Among 10 crystals that contain scandium, one is sought whose band gap lies within 0.100 eV of 1.382 eV. The band gap is obtained candidate by candidate from r2SCAN calculations in the unnamed plane-wave code.

The following table gives, for each candidate, the volume per atom as found in earlier calculations.

| candidate | structure | volume per atom (Å³) |
|---|---|---|
| LaScSi2O7 | C2 | 12.755 |
| Sc2S3 | C2/m | 21.360 |
| Sc3Al3In5BN12 | P31m | 12.947 |
| ScPdSi | P-62m | 16.349 |
| Sc2Al4FeGe2 | I4/mmm | 16.947 |
| Sc2GeS | R-3m | 19.476 |
| Sc2In | P6_3/mmc | 23.027 |
| Sr2ScNbO6 | P4/mmm | 13.309 |
| Sc6Al3GaN10 | Amm2 | 10.400 |
| BaSc2ZrO6 | R32 | 13.211 |

Among crystals that contain scandium, a larger volume per atom has mostly gone with a smaller band gap in earlier results, and the choice is guided by this.

The search begins with LaScSi2O7, which gives 5.218 eV. The result exceeds the target. The next candidate is therefore Sc2S3, whose volume per atom is larger at 21.360 Å³, and it yields 1.436 eV. With the target of 1.382 eV met within the tolerance, the search ends here, after two runs, with this crystal.